Sought: the pressure that gives InBSbP (R3m) a mean nearest-neighbour distance of 2.1731 Å, within 0.0020 Å. All runs were made with PBE+D3(BJ) in CP2K. No settings other than 0, 1.5, 3 and 6 GPa were considered in the calculations.

A first run is made at 6 GPa. It gives 2.1537 Å. The next run used 3 GPa, which gave 2.1730 Å. This setting was chosen on the side indicated by physics, since pressure usually brings the atoms closer together and the preceding value was too low. The target is met: 3 GPa gives 2.1730 Å, after two runs in total.